### Matching a set Young's modulus within a group of crystals that contain boron

We look among 12 crystals that contain boron for a Young's modulus of 731.89 GPa within 30.00 GPa, calculating one candidate after another with rev-vdW-DF2 in VASP. Earlier calculations give the volume per atom of each candidate:

| candidate | structure | volume per atom (Å³) |
|---|---|---|
| B3AsN2 | R32 | 13.27 |
| BN | P-6m2 | 8.84 |
| BN | rock salt | 5.36 |
| GaB5N6 | P-62m | 9.64 |
| B2SbN3 | P6_3/mcm | 10.82 |
| BN | wurtzite | 5.94 |
| BP | P-6m2 | 15.96 |
| GaBAsN | Amm2 | 16.72 |
| BP | R3m | 15.94 |
| B3PN2 | Cm | 9.65 |
| BSb | P-6m2 | 22.85 |
| GaBAsN | P-6m2 | 16.24 |

Earlier results for crystals that contain boron show that those with a larger volume per atom mostly have a lower Young's modulus. This guides the choice.

GaB5N6 comes first and yields 194.65 GPa.

The result is too low. BN (rock salt), with the smaller volume per atom of 5.36 Å³, follows and gives 749.14 GPa.

So this crystal is the one sought.